### Tuning the mean nearest-neighbour distance of W2Si3Ge (Amm2) by biaxial strain in the (001) plane

At which biaxial strain in the (001) plane does the mean nearest-neighbour distance of W2Si3Ge (Amm2) come to 2.5948 Å, within 0.0008 Å? We answer this with PET-MAD-S 1.6 calculations in UPET 0.3.1. Calculations are available only at 0, +0.8, +1.6 and +2.4 %.

A first run at +2.4 % returns 2.5875 Å. At the extreme setting the first result was too low, which leaves settings on one side only. The next run, at +0.8 %, gave 2.6026 Å. A straight line through the two most recent points meets the target near +1.63 %. The run at +1.6 %, the nearest possible setting, yields 2.5948 Å. This value falls within the tolerance, and no further runs are needed.

For reference, the table gives all runs in the sequence in which they were performed.

<table>
<tr><th>strain (%)</th><th>mean nearest-neighbour distance (Å)</th></tr>
<tr><td>2.4</td><td>2.5875</td></tr>
<tr><td>0.8</td><td>2.6026</td></tr>
<tr><td>1.6</td><td>2.5948</td></tr>
</table>